# Biaxial strain in the (0001) plane needed for the target strain normal to the plane of MgZnO2 (P3m1)

We look for the biaxial strain in the (0001) plane at which MgZnO2 (P3m1) has a strain normal to the plane of 3.34 %, within 0.40 %. All runs use LDA in VASP 6.6.1. Calculations can be run at -3, -1.5, +1.5 and +3 % and at no other settings.

The first result, at −1.5 %, is 1.69 %. It is known that a crystal that is stretched in a plane usually gets thinner across it. With the value too low, the next setting is −3 %, and it gives 3.23 %. This is close enough to the target, and the search ends after two runs.